Using LDA in GPAW, we calculate the density of 16 crystals of space group Cm that contain phosphorus one after the other until one of them comes within 0.30 g/cm³ of 4.99 g/cm³.

The mean atomic mass is known beforehand for all candidates and is given in the following table.

```
candidate,mean atomic mass (u)
TaWMoAs2P,107
Al6AsP5,33
Ga4AsP3,56
B4PN3,15
B4AsP3,26
TaNbP2,84
B2AsP,32
B4P3N,19
Al6As5P,47
Zn3Al3As2PS3,46
Al4AsP3,34
Al2In2As3P,67
AlBP2,25
Ga2SbP,73
Al3GaAsP3,40
AlIn2As2P,73
```

Earlier results for crystals of space group Cm that contain phosphorus show that those with a higher mean atomic mass mostly also have a higher density. We used this to guide the choice of candidates.

We start with AlBP2, which gives 2.71 g/cm³.

Since the value is too low, the next choice is Al6As5P, with a higher mean atomic mass of 47 u. Its result is 3.57 g/cm³.

A linear estimate from the last two results gives a mean atomic mass of about 83 u. The closest remaining candidate is TaNbP2, at 84 u. It gives 9.15 g/cm³.

The next candidate is chosen with a straight line through the last two results, which meets the target at a mean atomic mass of about 56 u. This is closest to Ga4AsP3 (56 u), which gives 4.50 g/cm³.

A straight-line estimate through the latest two results gives a mean atomic mass of about 59 u. Of the candidates not yet calculated, Al2In2As3P lies nearest, at 67 u, and yields 4.66 g/cm³.

The last result falls short, so we go to Ga2SbP, where the mean atomic mass is higher (73 u). The calculation gives 5.14 g/cm³.

Since this crystal meets the target, we stop here.